## Crystals of four elements with a given density

Which of 13 crystals of four elements has a density of 5.467 g/cm³, within 0.200 g/cm³? The density is calculated for one candidate at a time with PBE in VASP.

Each candidate's mean atomic mass, known in advance, is given below.

\begin{tabular}{lrr}
\hline
candidate & structure & mean atomic mass (u) \\
\hline
NiRuSiSn & Pmn2\_1 & 76.6 \\
Li2ZnCdP2 & P-4m2 & 42.3 \\
Li4InAuPb2 & R-3m & 94.2 \\
Lu2AlGaO6 & Cm & 54.3 \\
Ca2TaBiO6 & Pmm2 & 56.6 \\
MgVSO2 & P4/mmm & 27.9 \\
Y3Al3Sb2N8 & Pm & 44.0 \\
La2HfS2N2 & P-6m2 & 78.3 \\
NaLaTi2S6 & Amm2 & 45.0 \\
TiTaNbRu9 & P4mm & 102.6 \\
La2MoSbTe2 & P-4m2 & 125.1 \\
Ti5Nb2C3N4 & R3m & 36.9 \\
Na6SbPS8 & P-4 & 34.2 \\
\hline
\end{tabular}

In earlier results for crystals of four elements, those with a higher mean atomic mass mostly showed a higher density. Candidates are chosen with this in mind. Calculation begins with La2HfS2N2, whose density is 6.373 g/cm³. The value is too high. NiRuSiSn is calculated next, because its mean atomic mass of 76.6 u is lower. The result is 7.973 g/cm³. The value for NiRuSiSn runs against the expected trend, and mean atomic mass alone does not determine the outcome. To lower the result, NaLaTi2S6, with a lower mean atomic mass of 45.0 u, is calculated next: 3.402 g/cm³. A straight line through the last two results puts the target at a mean atomic mass of about 59.3 u. Of those left, Ca2TaBiO6 comes nearest (56.6 u) and gives 5.491 g/cm³. This meets the target of 5.467 g/cm³ within the tolerance, so the crystal is the one looked for.